In this exercise we ask at which pressure the volume per atom of Li6BrF5 (P2/m) reaches 9.62 Å³, within 0.06 Å³. We answer the question with PET-OMAD-S calculations in UPET 0.3.1. The set of possible settings is fixed: runs can be made at 0, 2, 4 and 6 GPa, but not at any other value.

As a starting point we take 0 GPa, and the result is 10.85 Å³. Our current result is too high, and we know that pressure lowers the volume per atom. This tells us which side of the range to search, and the next run, with 2 GPa, gives 10.34 Å³. A straight line through the last two runs reaches the target at about 4.8 GPa. The nearest available setting is 4 GPa, and it gives 9.94 Å³. A linear estimate from the last two runs puts the target at roughly 5.6 GPa. The nearest setting available is 6 GPa, which gives 9.60 Å³. The result is within the accepted tolerance, so we can stop.